## Finding a target effective hole mass among crystals of three elements

Which of 13 crystals of three elements has an effective hole mass of 1.822 mₑ, within 0.080 mₑ? We calculate the effective hole mass with r2SCAN+D3(BJ)-ATM in the unnamed code, one candidate at a time. Previous calculations supply the minimum direct gap for all candidates, which the table shows.

| candidate | structure | minimum direct gap (eV) |
|---|---|---|
| LiScO2 | P6_3/mmc | 4.4 |
| GaInF6 | R-3 | 5.6 |
| HfTi3O8 | Immm | 2.5 |
| ScBN2 | R-3m | 2.5 |
| TeSeO6 | R-3 | 1.7 |
| In4As3P | Cmm2 | 0.4 |
| Mg4Zn3O7 | C2/m | 3.7 |
| SrCa4O5 | C2/m | 4.3 |
| MgGeN2 | I-42d | 3.2 |
| CuInS2 | P-4m2 | 0.4 |
| GaInTe2 | P6_3mc | 0.7 |
| La2Si2O7 | P2_1/m | 5.5 |
| GaInS2 | P-6m2 | 1.6 |

Earlier results for crystals of three elements show that those with a larger minimum direct gap mostly have a larger effective hole mass. We use this to guide the choice.

Our first choice, GaInS2, yields 0.523 mₑ.

The value is too low. Next comes SrCa4O5, whose minimum direct gap of 4.3 eV is larger, and it gives 0.885 mₑ.

That is too low, so we turn to a crystal with a larger minimum direct gap: GaInF6, with 5.6 eV. It gives 3.090 mₑ.

A linear estimate from the last two results points to a minimum direct gap of about 4.9 eV. We take LiScO2, at 4.4 eV the closest remaining candidate, and obtain 1.173 mₑ.

We need a higher value, so we choose La2Si2O7, with a larger minimum direct gap of 5.5 eV. Its result is 1.827 mₑ.

With this crystal the search is complete after five runs, since it is the one we are looking for.